### Setting the strain normal to the plane of NaLiBrCl (R3m) by varying the biaxial strain in the (0001) plane

At which biaxial strain in the (0001) plane does the strain normal to the plane of NaLiBrCl (R3m) reach 1.74 %, within 0.20 %? Calculations with PBE in the unnamed plane-wave code answer this. Runs can only be done at -3, -1.5, +1.5 and +3 %. Nothing in between is available.

We start at +3 % and obtain -1.89 %. The value so far is too low. Since a crystal that is stretched in a plane usually gets thinner across it, the next run moves to +1.5 %, which gives -0.94 %. The linear estimate from the last two runs puts the target near -2.7 %. We run at -3 %, the closest setting, and obtain 1.87 %. The target of 1.74 % is met within the tolerance, and the search finishes after three runs.